What thickness of a film with (100) faces gives SnO2 (P4_2/mnm) the electron affinity we want?

We want the thickness of a film with (100) faces at which SnO2 (P4_2/mnm) has an electron affinity of 6.25 eV, to within 0.02 eV, and we find it with PBEsol calculations in VASP 6.6.1. The possible settings are 4.8, 7.2, 9.5 and 11.9 Å. Runs at other values are not an option.

To begin with, a run at 7.2 Å gives 6.39 eV. That is too high, and a single run does not show which way to go, so the next run is at 11.9 Å. It gives 6.61 eV.

The result moved away from the target, so we turn around and try 4.8 Å, which gives 6.25 eV. This is close enough to the target of 6.25 eV, and the search stops.